Target: a shear modulus of 80 GPa, within 4 GPa. Candidates: 10 crystals that contain barium. Method: PBEsol in the unnamed plane-wave code, one candidate per run. Values of volume per atom for each candidate, from earlier calculations, are listed below.

```
candidate       structure  volume per atom (Å³)
BaSrHf2O6           Fm-3m                14.114
BaSrHf2O6            Amm2                14.103
Ba2SrPbI2Cl2F4         Pm                24.402
Ba2TlRuO6           Fm-3m                14.276
Ba4Zr3HfO12         Im-3m                14.553
BaSrHfPbO6       P4_2/mmc                14.684
BaSrZr2O6           Fm-3m                14.358
BaTaS3           P6_3/mmc                22.443
Ba2InOsO6           Fm-3m                13.763
BaSrTi2O6           Fm-3m                12.161
```

Earlier results for crystals that contain barium show that those with a larger volume per atom mostly have a lower shear modulus. This guides the choice of candidates. For BaSrHf2O6 (Amm2), the first candidate, the calculated shear modulus is 96 GPa. Above target. Next is BaSrHfPbO6, with a larger volume per atom (14.684 Å³). Result: 81 GPa. The result matches the target, which identifies this crystal as the one sought and ends the search.